Searching crystals that contain antimony for a target band gap

The task is to pick out, from 10 crystals that contain antimony, one with a band gap of 0.499 eV within 0.050 eV. The candidates are calculated singly with HSE06 in VASP. All geometries come from an earlier relaxation with PBEsol. Here is the mean atomic mass of each candidate, which we already know:

| candidate | mean atomic mass (u) |
|---|---|
| LiSbTe2 (C2) | 95.97 |
| In6Sb4AsP (P3m1) | 106.82 |
| Na3SbS4 (I-43m) | 39.87 |
| GaSbTe2Se (C2) | 105.13 |
| NiSb (NiAs type) | 90.23 |
| CuSbS2 (P3m1) | 62.36 |
| PbSbO3 (Fm-3m) | 75.39 |
| BiSb (NiAs type) | 165.37 |
| BSb (zinc blende) | 66.28 |
| Al4Ga2Sb3As3 (Pm) | 69.79 |

Previous calculations on crystals that contain antimony show a pattern: where the mean atomic mass is higher, the band gap is mostly smaller. This steers our choice. First up is BSb, with a band gap of 1.268 eV. The result is above the target, so the next pick has a higher mean atomic mass. That is LiSbTe2, with 95.97 u, and it gives 0.496 eV. This is the one we were looking for, found after two runs.